Calculations with LDA in CP2K are used to search 12 crystals that contain lead for one whose volume per atom comes to 25.7 Å³, allowing a deviation of 0.6 Å³, with one candidate calculated at a time. The mean atomic mass of each candidate is already known and is listed in the table below.

```json
[
  {"candidate": "FePbO2 (P4/mmm)", "mean atomic mass (u)": 73.76},
  {"candidate": "Pb7Bi4Se13 (C2/m)", "mean atomic mass (u)": 138.04},
  {"candidate": "SnPbCS (P3m1)", "mean atomic mass (u)": 92.50},
  {"candidate": "Mg3PbO4 (I4mm)", "mean atomic mass (u)": 43.01},
  {"candidate": "CdPbSeS (R3m)", "mean atomic mass (u)": 107.66},
  {"candidate": "SnPb2Te2S (P-3m1)", "mean atomic mass (u)": 136.73},
  {"candidate": "GePbP2 (P3m1)", "mean atomic mass (u)": 85.44},
  {"candidate": "SnPb4TeS4 (R3m)", "mean atomic mass (u)": 120.33},
  {"candidate": "CdPb2SeS2 (P3m1)", "mean atomic mass (u)": 111.65},
  {"candidate": "SnPbTe2 (R-3m)", "mean atomic mass (u)": 145.28},
  {"candidate": "Si4Ge2PbC3 (P3m1)", "mean atomic mass (u)": 50.08},
  {"candidate": "Ge2SnPb3P6 (P31m)", "mean atomic mass (u)": 89.28}
]
```

The choice of candidates is guided by earlier results for crystals that contain lead, in which the volume per atom is mostly larger where the mean atomic mass is higher.

Starting with SnPbCS, the calculation gives a volume per atom of 22.8 Å³.

Since this is too low, a crystal with a higher mean atomic mass is taken next: CdPbSeS, with a mean atomic mass of 107.66 u, which gives 23.4 Å³.

Because the value is below the target, CdPb2SeS2 is tried next, since its mean atomic mass of 111.65 u is higher. It returns 23.6 Å³.

This falls short of the target, and the search therefore turns to a crystal with a higher mean atomic mass, namely SnPb4TeS4 (120.33 u). Its result is 25.6 Å³.

This crystal is therefore the one that was sought, and the search ends here.